One of 14 crystals of space group Pmmm with a Debye temperature of 774 K, within a tolerance of 20 K, is sought. The candidates are calculated in turn with PET-OMAD-S, using UPET.

The following table gives the mean atomic mass of the candidates, which is available before any calculation is made.

| candidate | mean atomic mass (u) |
|---|---|
| Ti2CdPb | 103.8 |
| CaZn2SbN | 61.3 |
| TiTaAl2 | 70.7 |
| YTaB4 | 52.2 |
| YNbB4 | 37.5 |
| YVB4 | 30.5 |
| ZrTiSi2 | 48.8 |
| Si3GeO8 | 23.7 |
| LiLaGeP2 | 56.1 |
| ScHfB4 | 44.4 |
| TaNbW2 | 160.4 |
| ZnGaCu | 66.2 |
| PdIr | 149.3 |
| W2SiGeO8 | 49.7 |

In earlier results for crystals of space group Pmmm, the Debye temperature mostly falls as the mean atomic mass rises, a higher mean atomic mass going with a lower Debye temperature. This trend guides the selection.

The calculation is first performed for TaNbW2, yielding a Debye temperature of 267 K.

This result is too low, so a crystal with a lower mean atomic mass is taken next: TiTaAl2, with a mean atomic mass of 70.7 u. It gives 402 K.

To raise the result, a crystal with a lower mean atomic mass is required, and Si3GeO8, with 23.7 u, is selected. It gives 1012 K.

A straight line through the last two points meets the target at a mean atomic mass of about 42.0 u. The candidate nearest to this among those left is ScHfB4 (44.4 u), which gives 786 K.

Since this value lies within the tolerance, the crystal is identified as the one that was sought, four runs having been made in all.